Among 12 crystals that contain tin, we looked for a crystal whose density came to 7.6 g/cm³, to within 0.2 g/cm³, running LDA in CP2K for one candidate at a time.

For every candidate the mean atomic mass was on hand from the start, listed in the table below.

```
candidate	mean atomic mass (u)
Ni3Sn (P6_3/mmc)	73.7
AlCu2Sn3 (Fmm2)	85.0
TiSnSe4 (P3m1)	80.4
Si5GeSnC5 (Cm)	32.7
Si3SnC2 (P321)	37.8
ZrSn2Pb3O9 (Amm2)	72.9
Ge3Sn (P2_1/m)	84.1
SnSeS (P3m1)	76.6
Ni2CuSn (F-43m)	74.9
Si6GeSn (Cm)	45.0
MgSnAsP (I2_12_12_1)	62.2
Ge7Sn (Cm)	78.4
```

The choice was guided by earlier results for crystals that contain tin, where those with a higher mean atomic mass mostly also had a higher density.

We started with Ge3Sn, which gave 5.7 g/cm³.

Since the result was below the target, we moved to a higher mean atomic mass and took AlCu2Sn3 (85.0 u), which gave 7.7 g/cm³.

That matched the target of 7.6 g/cm³, and the search ended after two runs.